At what biaxial strain in the (0001) plane does the in-plane stress of KAlSiO4 (P6_3) reach -1.2 GPa, within 0.2 GPa? Calculations with PBEsol in VASP 6.6.1 answer this question. Runs are possible at -2, -1, +1 and +2 % and at no other setting.

Starting at -2 %, we obtain -2.5 GPa. At this stage the value is too low. Because more stretching needs more tensile stress, the search moves to +1 %. The result is 1.1 GPa. A linear estimate from the last two runs puts the target near -0.9 %. We run at -1 %, the closest available setting, and obtain -1.2 GPa. This value is close enough to the target of -1.2 GPa. No further run is needed.